**CO2 (rutile): pressure needed for a given refractive index at 193 nm**

Goal: find the pressure at which the refractive index at 193 nm of CO2 (rutile) reaches 1.85, within 0.01. Calculated with MVS in VASP 6.6.1. Geometry came from an earlier relaxation with HSE06+D3, not with the method used here. Settings are limited to 0, 2, 4 and 8 GPa. Other values cannot be run.

Initial setting 0 GPa. Got 1.62.

The value from the first run was too low. That run was already at an end of the available settings. So the search moves to the one side left. Next is 2 GPa, with 1.72.

From a straight line through the last two results: about 4.6 GPa. Nearest setting, 4 GPa, gives 1.77.

By a straight line through the last two points, the target lies at about 7.2 GPa. The run at 8 GPa, the closest setting available, gives 1.85.

This meets the target of 1.85. Done after four runs.